Search among films that contain arsenic for a target ionisation energy

Which of 11 films that contain arsenic has an ionisation energy of 4.705 eV, within 0.020 eV? The ionisation energy is calculated with PBEsol in SIESTA 5.4.2, one candidate at a time. Before these calculations, each structure was relaxed with PBE.

The band gap of each candidate, known from earlier calculations, is listed below.

| candidate | crystal structure | film | band gap (eV) |
|---|---|---|---|
| AlIn2As2N(100) | Imm2 | 5.8 Å | 0.173 |
| Al5As2P3(100) | – | 8 Å, As at the surface | 1.279 |
| BeGeAs2(11-20) | R3m | 7.7 Å | 0.336 |
| GaInAs2(100) | C2 | 21.1 Å | 0.417 |
| In5SbAsP3(11-20) | R3m | 8.7 Å | 1.025 |
| Al2Ga3SbAs4(010) | Imm2 | 8.3 Å | 0.840 |
| In5AsP4(100) | Imm2 | 4.2 Å | 1.828 |
| GaInAsP(11-20) | R3m | 8.3 Å | 1.280 |
| GaInSbAs(11-20) | R3m | 4.4 Å | 1.313 |
| CdPb2As2(100) | Cmc2_1 | 4.5 Å | 0.829 |
| AlGa4SbAs4(100) | Imm2 | 8.3 Å | 0.847 |

Within films that contain arsenic, earlier results show band gap and ionisation energy mostly rising together, a larger band gap with a higher ionisation energy. This guides the search.

1. For In5AsP4(100), the first candidate, the ionisation energy is 5.276 eV.
2. Too high. Next is a crystal with a smaller band gap: Al5As2P3(100), at 1.279 eV. It gives 5.459 eV.
3. The result for Al5As2P3(100) moved away from the target, against the rule of thumb, so band gap is not all that counts. As the last result is too high, we pick GaInAs2(100), whose band gap of 0.417 eV is smaller, and find 4.853 eV.
4. Following a linear estimate, the target should lie at a band gap of about 0.206 eV. No remaining crystal is closer to this than AlIn2As2N(100), at 0.173 eV. Its result is 4.705 eV.

After four runs, AlIn2As2N(100) meets the target with 4.705 eV.